Among 13 crystals of space group P4mm, we are looking for one whose maximum zone-centre phonon frequency without LO shift is 83.88 cm⁻¹, to within 20.00 cm⁻¹. Each candidate is calculated in turn with PBEsol in VASP.

For each candidate, the volume per atom is already known from earlier calculations. The values are collected in the following table.

| candidate | volume per atom (Å³) |
|---|---|
| CsLu2AsC | 31.66 |
| NaLiCu2Se2 | 17.30 |
| Al3AgPtRh | 14.44 |
| NaLiAu2Se2 | 19.70 |
| Ca2TiSnO6 | 12.50 |
| NaLiAg2Se2 | 19.78 |
| Y2ScGaN4 | 12.59 |
| Sr2Au2SeSF2 | 18.69 |
| CsKIBr | 46.65 |
| TaAl3Rh2 | 14.41 |
| CaZrO3 | 14.03 |
| SrTiSnPbO6 | 12.81 |
| NaInBrCl | 25.43 |

When choosing among crystals of space group P4mm, it helps that a larger volume per atom has mostly gone with a lower maximum zone-centre phonon frequency without LO shift in earlier results for such crystals. We let this guide the search. The first candidate is NaLiAg2Se2, and its maximum zone-centre phonon frequency without LO shift comes out at 206.89 cm⁻¹. The value lies above the target, so we turn to CsLu2AsC, whose volume per atom of 31.66 Å³ is larger. It comes out at 369.95 cm⁻¹. Here the rule of thumb did not hold, since CsLu2AsC moved the result away from the target. The volume per atom is only part of the picture, and the search continues. We are too high, which points to a crystal with a larger volume per atom. With 46.65 Å³, CsKIBr fits, and it gives 94.42 cm⁻¹. This is the crystal we were looking for.